Here the search runs over crystals, not settings: 11 crystals that contain copper, each calculated in turn with MACE-MPA-0 in MACE, until one has a Young's modulus of 167 GPa within 5 GPa.

The table below lists the formation energy of every candidate, taken from earlier calculations.

| candidate | formation energy (eV/atom) |
|---|---|
| CuSn5O6 (Cm) | -1.29 |
| HfMnCu2S4 (I-42m) | -0.77 |
| NiCu2Ru (Pmm2) | 0.16 |
| Fe3Cu5 (Pmm2) | 0.13 |
| NiCu4Sn (C2) | 0.01 |
| YCuSeO (R3m) | -1.81 |
| GaCuS2 (R-3m) | -0.39 |
| Al3NiCuRu3 (Amm2) | -0.43 |
| Cu3Pt (Cu3Au type) | -0.14 |
| Ta3Co2Cu (P4/mmm) | -0.03 |
| Cu2HgGeS4 (P1) | -0.22 |

Among crystals that contain copper, a higher formation energy mostly goes with a higher Young's modulus, according to earlier results. This helps us choose.

The calculation for Fe3Cu5, the first candidate, gives 129 GPa.

Too low. We pick a crystal with a higher formation energy, NiCu2Ru (0.16 eV/atom), and get 170 GPa.

This crystal meets the target within the tolerance, and the search ends after two runs.